**GeSiC2 (P-4m2): biaxial strain in the (100) plane for a specified mean nearest-neighbour distance**

The biaxial strain in the (100) plane that brings the mean nearest-neighbour distance of GeSiC2 (P-4m2) to 1.921 Å ± 0.002 Å is sought, using PBEsol in Quantum ESPRESSO 7.5. The available settings are limited to -2, -1, 0, +1 and +2 %. No other values can be run.

At −1 %, the result is 1.901 Å. The value is too low. Since stretching a crystal usually moves its atoms apart, the next run uses 0 %, which gives 1.914 Å.

The last two runs, joined by a straight line, meet the target at roughly +0.5 %. The next run is at +1 %: 1.922 Å. That meets the target within the tolerance. The search stops here after three runs.